**A target density among crystals of two elements**

This section searches 12 crystals of two elements for one with a density of 5.3 g/cm³, to within 0.3 g/cm³. Candidates are calculated one at a time with PBEsol in the unnamed plane-wave code. Each candidate's mean atomic mass is known from the outset and is listed below.

\begin{tabular}{lr}
\hline
candidate & mean atomic mass (u) \\
\hline
HfC2 (I4/mmm) & 68 \\
KS (P-62m) & 36 \\
IrGe4 (P3\_121) & 97 \\
Mn3Rh (Cu3Au type) & 67 \\
InP (I4/mmm) & 73 \\
Al2Cu (antifluorite) & 39 \\
AgO (CsCl type) & 62 \\
Lu2N (Fd-3m) & 121 \\
AuSb2 (Pa-3) & 147 \\
Be5Au (F-43m) & 40 \\
AuBi (C2/m) & 203 \\
Al3Pt2 (P-3m1) & 94 \\
\hline
\end{tabular}

The choice was guided by a trend seen in earlier results for crystals of two elements, namely that a higher mean atomic mass mostly comes with a higher density. Starting with AuBi, the calculated density is 12.8 g/cm³. Since the result lies above the target, the next candidate should have a lower mean atomic mass. This is InP, with 73 u, and its calculation gives 5.2 g/cm³. The result agrees with the target of 5.3 g/cm³ within the tolerance, and the search among the crystals ends here.